The transverse strain of GaAl3N4 (P3m1) was to be brought to −0.15 %, within 0.03 %, by choosing the strain along [0001] under uniaxial stress. Each run used PET-OMAD-S+D3(BJ) in UPET. Runs were possible only at -1.6, -0.8, +0.8 and +1.6 %.

The search started at −1.6 %, which gave 0.36 %.

It is known that a crystal that is stretched in one direction usually shrinks across it. Because the current value was too high, +0.8 % was chosen next. It gave −0.15 %.

This was close enough to −0.15 % to end the search. In total it took two runs.